To find a density of 7.670 g/cm³, within 0.200 g/cm³, among 12 crystals of space group R-3m, I ran PET-OMat-S calculations in UPET 0.3.1 for one candidate after another. For guidance, the table gives the known mean atomic mass of every candidate.

| candidate | mean atomic mass (u) |
|---|---|
| Cd5Se4S | 91 |
| La2AlAg5 | 106 |
| Li6ZnAg | 27 |
| Nb3CrN4 | 48 |
| In2Ni3 | 81 |
| Rb2K2PCl | 53 |
| YScN2 | 40 |
| YTlS2 | 89 |
| TiOF | 28 |
| VB2 | 24 |
| Nb2Cu3Ag | 81 |
| Zr5CN4 | 52 |

Among crystals of space group R-3m, a higher mean atomic mass has generally gone together with a higher density in earlier results. The selection here is guided accordingly.

Starting with VB2, the result is 4.794 g/cm³. Too low, so Rb2K2PCl was next, as its mean atomic mass of 53 u is higher. The result was 2.010 g/cm³. The rule of thumb failed for Rb2K2PCl, whose result lies further from the target. Clearly the mean atomic mass is not the only influence. Since the result is below the target, I chose a crystal with a higher mean atomic mass, namely La2AlAg5 (106 u), which gave 7.694 g/cm³. This crystal is therefore the one that was sought.